Among 9 crystals that contain magnesium, we look for one with an elastic constant C13 of 57.25 GPa, within 1.00 GPa, calculating the elastic constant C13 with PBEsol in VASP for one candidate at a time.

Each candidate's formation energy is already available from earlier calculations, and we list these values here.

```
candidate     structure  formation energy (eV/atom)
Mg4GeSn          P4/mmm                       -0.23
MgZn3Te2Se2        P3m1                       -0.59
MgZn2CdSe2S2       P3m1                       -0.81
MgCd2Te3           P3m1                       -0.53
MgZnS2            P-4m2                       -1.10
Mg2ZnN2          I4/mmm                       -0.57
MgHgS2           P6_3mc                       -0.78
Mg4TiSiO8          P3m1                       -2.88
MgTiSe3             R-3                       -1.09
```

In earlier results for crystals that contain magnesium, candidates with a higher formation energy mostly had a lower elastic constant C13, so we let the formation energy steer the search.

For MgTiSe3, the first candidate, we obtain 46.36 GPa. Being below the target, this calls for a candidate with a lower formation energy. MgZnS2, at -1.10 eV/atom, gives 57.88 GPa. This meets the target of 57.25 GPa within the tolerance, so the search ends with this crystal.